### A target band gap among crystals of space group Cm that contain arsenic

The question is which of 10 crystals of space group Cm that contain arsenic reaches a band gap of 0.481 eV, with a tolerance of 0.050 eV. PBE+D3(BJ) calculations in GPAW 26.7.0 test one candidate at a time. The structures used here had earlier been relaxed with PBEsol. The table gives the mean atomic mass, already known, for every candidate.

| candidate | mean atomic mass (u) |
|---|---|
| GaAlAs2 | 62 |
| AlGaIn4Sb4As2 | 99 |
| AlGa7As5N3 | 58 |
| AlIn4Sb3As2 | 100 |
| Al5As2P3 | 38 |
| Al3GaSb3As | 74 |
| Ga5As2P3 | 59 |
| In5As2P3 | 82 |
| AlGa7As5P3 | 61 |
| AlIn4Sb2As3 | 95 |

Among crystals of space group Cm that contain arsenic, a higher mean atomic mass mostly goes with a smaller band gap, according to earlier results. The choice of candidate follows this.

Al5As2P3 comes first. Its band gap is 1.433 eV.

Since the value is too high, Al3GaSb3As follows, with its higher mean atomic mass of 74 u. The result is 0.459 eV.

This crystal is the one that was looked for, so the search ends here.